# Finding the biaxial strain in the (100) plane that gives ScNbH2 (Pmmm) a target density

Aim: find the biaxial strain in the (100) plane at which ScNbH2 (Pmmm) has a density of 4.903 g/cm³, within 0.010 g/cm³, using PBE in VASP. Runs are possible only at 0, +1.2, +2.4 and +3.6 %.

Starting at 0 % gives 4.985 g/cm³. Because stretching a crystal usually lowers its density, a value that is too high points to +2.4 % as the next setting. It gives 4.812 g/cm³. From the last two runs, a straight line points to about +1.1 %. Running at the nearest setting, +1.2 %, gives 4.898 g/cm³. The result is within tolerance, which ends the search after three runs.

In order of execution, the runs described above were:

```
strain (%)  density (g/cm³)
0                     4.985
2.4                   4.812
1.2                   4.898
```